Sought among 13 crystals of four elements: a transverse speed of sound of 3.5 km/s, within 0.1 km/s. Candidates are calculated one at a time with r2SCAN+rVV10 in the unnamed plane-wave code. The volume per atom of the candidates, from earlier calculations:

```
candidate,structure,volume per atom (Å³)
Cr3AlCd2S8,R-3m,19.2
Sr2HfPbO6,Fm-3m,14.4
Y2NiPtSb2,P-4m2,22.3
Pb3TeSeS,P3m1,29.6
Li2MnCoP2,P-4m2,13.1
In2CuAgSe4,I-4,25.8
Y4NiPt3Sb4,P-43m,22.9
Ca4SnPbO8,P2/m,13.3
Y2ScAlO6,P-6m2,12.6
Ba2TiPbO6,Fm-3m,14.0
HfAl2PbO6,P4/mmm,10.1
RbPb2AsBr2,P-6m2,32.9
Y4Ni3PtSb4,P-43m,21.6
```

Earlier results for crystals of four elements show that a larger volume per atom mostly goes with a lower transverse speed of sound. This guides the choice of candidates.

Candidate 1 is Pb3TeSeS, with a transverse speed of sound of 1.9 km/s. Since the target is undershot, the next candidate is Sr2HfPbO6, whose volume per atom is smaller at 14.4 Å³, and it returns 3.3 km/s. Linear estimate for volume per atom: about 12.2 Å³. Next Y2ScAlO6, the nearest remaining at 12.6 Å³: 4.2 km/s. A straight line through the last two results puts the target at a volume per atom of about 14.0 Å³. Nearest among those left is Ba2TiPbO6 (14.0 Å³), giving 3.5 km/s. Match found after four runs: this crystal meets 3.5 km/s within tolerance.